Screening crystals that contain copper by maximum zone-centre phonon frequency without LO shift

Here 10 crystals that contain copper are searched for a maximum zone-centre phonon frequency without LO shift of 259.4 cm⁻¹, within 5.0 cm⁻¹, with one candidate at a time calculated by HISS in the unnamed plane-wave code. For each candidate, earlier calculations give the mean nearest-neighbour distance shown in the table.

| candidate | mean nearest-neighbour distance (Å) |
|---|---|
| Cu2Rh (CdI2 type) | 2.5693 |
| Cu3N (ReO3 type) | 1.9050 |
| CaCuAs (P6_3/mmc) | 2.6536 |
| CaCuSb (P6_3/mmc) | 2.8166 |
| Ga2Cu2Se3S (C2) | 2.3373 |
| GaCuSe2 (I-42d) | 2.4139 |
| SrCuSeF (P4/nmm) | 2.4994 |
| NiCuPd4Sn2 (Pmmm) | 2.6915 |
| Cu2Ru (CdI2 type) | 2.5751 |
| MnAlCu2 (Heusler) | 2.6118 |

For crystals that contain copper, earlier results indicate that the maximum zone-centre phonon frequency without LO shift is mostly lower where the mean nearest-neighbour distance is larger. The search uses this as a guide.

To begin with, Cu3N is calculated and yields 682.0 cm⁻¹. That is too high, so a crystal with a larger mean nearest-neighbour distance comes next: CaCuAs, whose mean nearest-neighbour distance is 2.6536 Å. It gives 253.4 cm⁻¹. A straight line through the last two results puts the target at a mean nearest-neighbour distance of about 2.6431 Å. Of those left, MnAlCu2 comes nearest (2.6118 Å), and it gives 260.5 cm⁻¹. The crystal thus meets the target within the tolerance, and the search ended.